At which share of Te replaced by Sb does Te (P3_221) reach a lattice parameter c of 5.869 Å, within 0.010 Å? Runs with r2SCAN+D3(BJ) in VASP answer this. The grid of settings is fixed at 0, 3.7, 5.56 and 11.11 %, so every run has to use one of these.

The first calculation, at 11.11 %, returns 5.747 Å. Starting at an end of the range gave a value that was too low. That leaves settings on one side only. The next run uses 3.7 % and gives 5.938 Å. A straight line through the last two runs reaches the target near 6.4 %. Nearest available setting 5.56 % gives 5.868 Å. Close enough to the target of 5.869 Å. Search finished.